Runs with PBE0@PBE in GPAW were carried out on MgSn3O4 (Cm) to find the strain along [001] under uniaxial stress that gives a band gap of 2.505 eV, within 0.006 eV. Prior to these calculations, all structures were relaxed with PBE+D3(BJ). For this question, results can be obtained at -1.2, 0, +1.2 and +2.4 % only.

A first run was made at -1.2 %, giving 2.461 eV. Since the first run, at an extreme setting, gave a value that was too low, the settings on one side only are left. The next run is made with +1.2 %, giving 2.545 eV.

A straight line through the last two runs reaches the target at about +0.1 %. The nearest available setting, 0 %, was run next and gave 2.503 eV. This agrees with the target of 2.505 eV within the tolerance. The search is therefore completed, after three runs.